The volume per atom of ZrHfO4 (P-4m2) as a function of the biaxial strain in the (001) plane

Using UPET with PET-OMat-S, we search for the biaxial strain in the (001) plane at which the volume per atom of ZrHfO4 (P-4m2) equals 11.050 Å³ to within 0.030 Å³. We are restricted here to a fixed set of settings, namely -3, -2, -1 and 0 %.

Our starting point is 0 %. There the result is 11.400 Å³. The result is too high. Physics helps with the next choice here: stretching a crystal usually gives it more volume. Following this, we move to -1 %, which gives 11.223 Å³. If we draw a straight line through the last two results, it meets the target near -2.0 %. We therefore run at -2 %, the closest available setting, and obtain 11.055 Å³. Since this falls within the tolerance, the search ends after three runs.